This section searches 9 crystals that contain aluminium for a transverse speed of sound of 3.62 km/s, with a tolerance of 0.08 km/s. The calculations use MACE-MPA-0 in MACE and proceed candidate by candidate. Earlier calculations give the mean nearest-neighbour distance of every candidate. These values are collected in the following table.

```
candidate,structure,mean nearest-neighbour distance (Å)
AlCu3Ag3Sn,Pm,2.67
Al3Ga4InO12,R3,1.92
Al2SiGeO7,Cm,1.71
YAl2BiO6,P-3m1,1.96
AlCo2Cu,P-6m2,2.49
Sc3AlGaN5,Cm,2.14
La2AlFeO6,Fm-3m,2.07
Al5Co2PtRu2,P4mm,2.54
ScAlO3,P4/mbm,1.93
```

Among crystals that contain aluminium, a larger mean nearest-neighbour distance has in earlier results mostly gone together with a lower transverse speed of sound. The search draws on this tendency. Starting with ScAlO3, we obtain 5.32 km/s. The value lies above the target. A larger mean nearest-neighbour distance is called for, and AlCo2Cu, at 2.49 Å, gives 2.94 km/s. The result falls short of the target. We therefore turn to Sc3AlGaN5, whose mean nearest-neighbour distance of 2.14 Å is smaller. Its value is 4.91 km/s. The rule that guided the search, together with the results obtained, points to a mean nearest-neighbour distance between 2.14 Å and 2.49 Å. No candidate that remains untried has a mean nearest-neighbour distance in this range. The search therefore ends here without a result. Of the crystals computed, AlCo2Cu came closest, with 2.94 km/s.